The aim was to find the pressure that brings the band gap of BaSrHf2O6 (Imm2) to 5.58 eV, within a tolerance of 0.01 eV, on the basis of HSE06+D3(BJ)-ATM calculations carried out in the unnamed plane-wave code. All calculations were carried out on structures that had been relaxed beforehand using r2SCAN. Runs can be carried out only at 0, 5, 10 and 20 GPa, with no intermediate settings.

At 10 GPa, the initial run returns 5.65 eV. The result lies above the target. Because the direction of change is not yet known, a second run at 0 GPa was performed, which gives 5.49 eV. The linear estimate based on the last two runs is about 5.6 GPa, and the closest setting that can be used, 5 GPa, gives 5.58 eV. With this result inside the tolerance, the search stops, having taken three runs in total.

The following table gathers the complete set of runs from the preceding discussion, ordered as they were made.

| pressure (GPa) | band gap (eV) |
|---|---|
| 10 | 5.65 |
| 0 | 5.49 |
| 5 | 5.58 |